This search asks which share of Pd replaced by Au gives Pd (fcc) a Grüneisen parameter of 3.2, to within 0.1. Each step is a PBEsol calculation in VASP. We can compute the crystal only at 0, 25, 50, 75 and 100 %.

We start at 75 % and obtain 2.8. The value falls short, but a single point gives no direction. A second run at 100 % yields 3.2. That is within the tolerance, so the search stops here.